Among 11 crystals that contain phosphorus, I looked for one with a density of 9.623 g/cm³, give or take 0.060 g/cm³. Each candidate was calculated separately with SevenNet-0 in SevenNet.

The mean atomic mass is already known for every candidate:

```json
[
  {"candidate": "AlGa3As2P2", "structure": "Cm", "mean atomic mass (u)": 56},
  {"candidate": "PdPtPI", "structure": "P3m1", "mean atomic mass (u)": 115},
  {"candidate": "Al6SbAsP4", "structure": "Cm", "mean atomic mass (u)": 40},
  {"candidate": "Na3Ag3P2", "structure": "Pmmm", "mean atomic mass (u)": 57},
  {"candidate": "Cr2PCl", "structure": "P-4m2", "mean atomic mass (u)": 43},
  {"candidate": "Al2SbP", "structure": "F-43m", "mean atomic mass (u)": 52},
  {"candidate": "Al3In3Sb2As3P", "structure": "P31m", "mean atomic mass (u)": 77},
  {"candidate": "InBP2", "structure": "P3m1", "mean atomic mass (u)": 47},
  {"candidate": "Al6SbAs2P3", "structure": "C2", "mean atomic mass (u)": 44},
  {"candidate": "Ga2AsP", "structure": "F-43m", "mean atomic mass (u)": 61},
  {"candidate": "Al4SbPN2", "structure": "P3m1", "mean atomic mass (u)": 36}
]
```

Among crystals that contain phosphorus, the earlier data show mean atomic mass and density mostly rising together: a higher mean atomic mass usually means a higher density. The choice of candidates follows that.

The first candidate is InBP2, and its density comes out at 4.442 g/cm³. The value falls short, so the search moves to a higher mean atomic mass. PdPtPI, with 115 u, comes out at 9.590 g/cm³. It's within the tolerance, so this is the one. Total: two runs.